This record follows a search through 10 films with (11-20) faces that contain arsenic for an electron affinity of 4.324 eV, within 0.020 eV. Each candidate is calculated in turn with PBE+D3(BJ), using GPAW 26.7.0. All crystal structures were first relaxed with PBEsol, and the calculations were then done on those structures. For each candidate, the band gap from earlier calculations is as follows.

| candidate | crystal structure | film | band gap (eV) |
|---|---|---|---|
| Al3Sb2As(11-20) | P3m1 | 10.6 Å | 0.551 |
| Cd2AsBr(11-20) | P3m1 | 8.3 Å | 0.387 |
| GaIn2AsN2(11-20) | P3m1 | 5.4 Å | 0.213 |
| AlGa2SbAs2(11-20) | P3m1 | 8.2 Å | 0.842 |
| In2SbAs(11-20) | R3m | 6.7 Å | 0.285 |
| AlInSbAs(11-20) | R3m | 8.6 Å | 0.903 |
| GaTlAsP(11-20) | R3m | 4.1 Å | 1.231 |
| In3As2P(11-20) | P3m1 | 6.4 Å | 0.498 |
| Cd2AsCl(11-20) | R3m | 6.6 Å | 1.320 |
| Ga2AsN(11-20) | R3m | 3.6 Å | 0.641 |

The choice is guided by what earlier results show for films with (11-20) faces that contain arsenic: where the band gap is larger, the electron affinity is mostly smaller.

For the first candidate, AlInSbAs(11-20), the electron affinity comes out as 4.001 eV. Too low. Moving to a smaller band gap, the search takes In2SbAs(11-20), at 0.285 eV, which returns 4.324 eV. This crystal meets the target of 4.324 eV, and the search stops after two runs.